In this example we search among 14 films with (001) faces. The goal is an ionisation energy of 4.75 eV, within 0.10 eV. We run LDA calculations in CP2K, one candidate after another. The crystal structures were relaxed before these calculations. This was done with another method, PBEsol. Here is a table of the band gap for all candidates. The values come from earlier calculations.

| candidate | crystal structure | film | band gap (eV) |
|---|---|---|---|
| SnTe2(001) | Pa-3 | 7.5 Å | 0.55 |
| YCrO3(001) | Pnma | 7.8 Å | 0.25 |
| CaMgO4(001) | P2_1/c | 5.2 Å | 3.13 |
| ZrSO(001) | P2_13 | 5.7 Å | 2.22 |
| SiGeN2O(001) | P2_1 | 19.2 Å | 2.83 |
| Mg2ZnO3(001) | I4/mmm | 6.3 Å | 2.01 |
| NaScSi2O6(001) | C2/c | 5.1 Å | 2.58 |
| Ge(001) | P4_32_12 | 8.8 Å, H-capped | 1.39 |
| Na3PS4(001) | I-43m | 17.3 Å | 2.13 |
| SiGeO4(001) | P2_1 | 21.1 Å | 2.54 |
| RbCl(001) | rock salt | 19.6 Å | 4.52 |
| SnTe(001) | rock salt | 6.3 Å | 0.52 |
| Rb2CaH4(001) | I4/mmm | 21.9 Å | 2.76 |
| TiGe2O6(001) | C2 | 5.8 Å | 2.28 |

Earlier results for films with (001) faces show a trend. Those with a larger band gap mostly have a higher ionisation energy. We use this to guide our choice.

The search starts at NaScSi2O6(001). There the ionisation energy is 6.18 eV.

The value lies above the target. The next candidate should have a smaller band gap. Mg2ZnO3(001) has 2.01 eV, and it gives 4.70 eV.

This crystal is the one we wanted. The search ends after two runs.